Share of Se replaced by S as a means of adjusting the transverse speed of sound of CdSe (wurtzite)

The question was at which share of Se replaced by S the transverse speed of sound of CdSe (wurtzite) comes to 1.731 km/s, within 0.010 km/s. We answered it with PBEsol calculations in VASP. The accessible settings are restricted to 0, 25, 50, 75 and 100 %.

We started at 0 % and obtained 1.627 km/s. At the end of the range, the first run fell short of the target. This leaves only settings on one side as candidates. We therefore turn to 25 %. It gives 1.669 km/s.

The last step went the right way but not far enough, so the next run was at 50 %, further on. It gave 1.737 km/s. This lies within the tolerance of the target value. No further runs are needed. An interpolation between the runs places the exact value of 1.731 km/s at about 47.8 %.